Our question is at what biaxial strain in the (110) plane the volume per atom of CdSe (zinc blende) reaches 27.59 Å³, allowing a tolerance of 0.04 Å³. To answer it, we run calculations with PBEsol in the unnamed plane-wave code. Only -3, -2, -1 and 0 % are available as settings for the runs, and any answer must be chosen from among them.

The first run is made at 0 % and gives a value of 28.12 Å³.

Since the result so far is too high and since stretching a crystal usually gives it more volume, the sensible next step is −2 %. Running it gives 27.57 Å³.

This is close enough to 27.59 Å³ to count as a match, so no further runs are needed. In total we made two runs.

For a more precise answer, interpolation between the runs puts exactly 27.59 Å³ at about −1.93 %.